## Determination of the strain along [001] under uniaxial stress required for a given volume per atom of BP (zinc blende)

We determine the strain along [001] under uniaxial stress for which the volume per atom of BP (zinc blende) comes to 11.535 Å³, within 0.009 Å³, by a sequence of calculations with PBE+D3(BJ) in CP2K 2026.2. At settings other than 0, +0.8, +1.6 and +2.4 %, no runs could be done.

At 0 %, the first calculation yields 11.353 Å³. The current result is too low, and stretching a crystal usually gives it more volume. This fixes the side on which the next setting is chosen. At +1.6 % the calculation gives 11.472 Å³. By a linear estimate based on the last two runs, the target lies at about +2.45 %. The next run is therefore at +2.4 %, with the result 11.533 Å³. This result is close enough to the target of 11.535 Å³, so the search stops here, after three runs in total.